### Selecting a crystal by electron affinity from films with (110) faces

To find which of 14 films with (110) faces has an electron affinity of 3.126 eV within 0.100 eV, I calculated the candidates one by one using GPAW 26.7.0 at the HSE06@PBE level. The structures used here had previously been relaxed with r2SCAN.

The band gap of each candidate is known from earlier calculations and is listed in the following table.

```
candidate      crystal structure             film  band gap (eV)
SrF2(110)               fluorite           16.3 Å           7.45
Cs2IBr(110)               P4/mmm            9.3 Å           4.50
GaAs(110)            zinc blende           10.0 Å           1.36
BeSe(110)            zinc blende            3.7 Å           4.47
Na2Se(110)          antifluorite            9.7 Å           2.90
ZnSe(110)            zinc blende           10.0 Å           2.76
Li2Se(110)          antifluorite           12.8 Å           4.00
Ba2YNbO6(110)              Fm-3m            9.0 Å           3.85
Cs2SiF6(110)               Fm-3m           12.5 Å           8.47
C(110)                   diamond  5.0 Å, H-capped           3.19
SrCaOsH6(110)              F-43m            7.8 Å           2.86
CdSe(110)            zinc blende            4.4 Å           2.68
ZrSeS(110)                  Imma            8.0 Å           1.50
LiGaSe2(110)               I-42d            8.3 Å           3.36
```

Earlier results show a tendency among films with (110) faces: a larger band gap mostly goes with a smaller electron affinity. This served as a guide for the choice.

A first calculation for Cs2IBr(110) gave 1.283 eV.

With the result too low, a smaller band gap was called for, and GaAs(110) (1.36 eV) came next, giving 3.916 eV.

A straight line through the last two results put the target at a band gap of about 2.30 eV. Of the remaining candidates, CdSe(110) came nearest (2.68 eV) and gave 3.618 eV.

From the last two results, a linear estimate pointed to a band gap of about 4.86 eV. Among the remaining candidates, BeSe(110) was closest, with 4.47 eV, and its result was 2.455 eV.

I estimated the required band gap at about 3.44 eV with a straight line through the last two points. LiGaSe2(110), at 3.36 eV, was the closest match left and gave 3.320 eV.

I estimated the required band gap at about 3.61 eV with a straight line through the last two points. Ba2YNbO6(110), at 3.85 eV, was the closest match left and gave 2.663 eV.

The search ended without a match. From the results so far and the rule that guided the search, the wanted crystal should have a band gap between 3.36 eV and 3.85 eV, yet none of the untried candidates falls in that range. The closest result was that of LiGaSe2(110), at 3.320 eV.